Which of 11 crystals that contain phosphorus has a band gap of 1.36 eV, within 0.07 eV? I calculated the band gap with r2SCAN+D3(BJ) in VASP 6.6.1, one candidate at a time. For the structures I relied on a prior relaxation with r2SCAN. The table below gives the known mean atomic mass of every candidate.

| candidate | structure | mean atomic mass (u) |
|---|---|---|
| Ga3Sb2P | Imm2 | 81 |
| Al2SbP | R3m | 52 |
| Al5As4P | R3m | 47 |
| SrSnP | P4/nmm | 79 |
| AlSiP | R3m | 29 |
| Ga6SbAs2P3 | Cm | 65 |
| In3Sb2P | I4/mmm | 103 |
| Al6As5P | Cm | 47 |
| In5As4P | R3m | 90 |
| Ga5As4P | R3m | 68 |
| Al5In2As6P | Cm | 60 |

I relied on a trend seen in earlier results for crystals that contain phosphorus: where the mean atomic mass is higher, the band gap mostly falls.

A first run for SrSnP gives 0.00 eV. Too low, so I looked for a lower mean atomic mass and took AlSiP (29 u). The result is 1.39 eV. This is the crystal sought, with a value that matches 1.36 eV within the tolerance.